Using PBEsol in Quantum ESPRESSO 7.5, we look for the pressure that brings the lattice parameter a of NiSi2 (fluorite) to 5.28 Å, with a tolerance of 0.01 Å. The available settings are limited to 0, 4, 8 and 12 GPa.

Our first try is at 0 GPa, which gives 5.39 Å.

Our current value is too high, and pressure usually shortens the lattice parameters. The search therefore moves to 8 GPa, which gives 5.31 Å.

From a straight line through the previous two runs, the estimate is about 11.0 GPa. The next run is at 12 GPa, as near to it as we can get, giving 5.28 Å.

The result falls within the tolerance, so the search is finished after three runs.